To identify a crystal with a band gap of 4.39 eV (tolerance 0.20 eV) among 12 crystals of space group R3, PBEsol calculations were run in VASP for one candidate at a time. For all candidates, the mean atomic mass had been determined previously. The values are listed below.

| candidate | mean atomic mass (u) |
|---|---|
| Y2Sc4O9 | 33 |
| Al5BN6 | 19 |
| Ga5InSb6 | 99 |
| ScInO3 | 42 |
| Cd2WGeO6 | 58 |
| AlFeBi2O6 | 60 |
| Al4NiPt3 | 94 |
| Pd4Te5Se3 | 108 |
| ScGaO3 | 33 |
| NaAgBi2O6 | 64 |
| Na2TiWO6 | 37 |
| ScAlO3 | 24 |

The choice was guided by earlier results for crystals of space group R3, in which a higher mean atomic mass mostly went with a smaller band gap.

1. A first calculation for Ga5InSb6 yielded a band gap of 0.00 eV.
2. The value was below the target. A crystal with a lower mean atomic mass, ScAlO3 at 24 u, was calculated next and yielded 4.42 eV.

This value agreed with the target of 4.39 eV within the tolerance, and the crystal was taken as the one sought.